**Looking through crystals that contain zirconium for a target value of minimum optical phonon frequency**

Question: which of 12 crystals that contain zirconium has a minimum optical phonon frequency of 116 cm⁻¹, within 4 cm⁻¹? The minimum optical phonon frequency is calculated for one candidate at a time, with PBEsol in the unnamed plane-wave code.

Listed here: bulk modulus for every candidate, taken from earlier calculations.

```
candidate            bulk modulus (GPa)
ZrTaTe2Se2 (P2/m)                  30.3
Zr2NbC2N (P-3m1)                  270.8
ZrHfTi4N6 (C2/m)                  284.0
ZrVSi2 (P4/mmm)                   126.4
Ba3ZrSn2O9 (P-3m1)                156.1
ZrZnCu2Se4 (I-4)                   69.9
MgZr2N3Cl (P4/mmm)                165.6
YZrHf2 (Pmm2)                      85.5
ZrTaNb2N4 (P3m1)                  324.9
ZrNbSn2O6 (R3m)                   134.7
Zr3Al3PdIr2 (P-62m)               166.6
ZrHf2TaN4 (P3m1)                  293.6
```

For crystals that contain zirconium, earlier results link a higher bulk modulus with a higher minimum optical phonon frequency in most cases. Candidates are picked with this in mind.

Run 1 is YZrHf2. Result: 70 cm⁻¹. The result lies below the target. The next candidate therefore has a higher bulk modulus: Zr2NbC2N, at 270.8 GPa, which gives 145 cm⁻¹. On a linear estimate, the required bulk modulus is about 199.2 GPa. The nearest remaining crystal, Zr3Al3PdIr2 with 166.6 GPa, gives 113 cm⁻¹. That matches. Search done after three runs.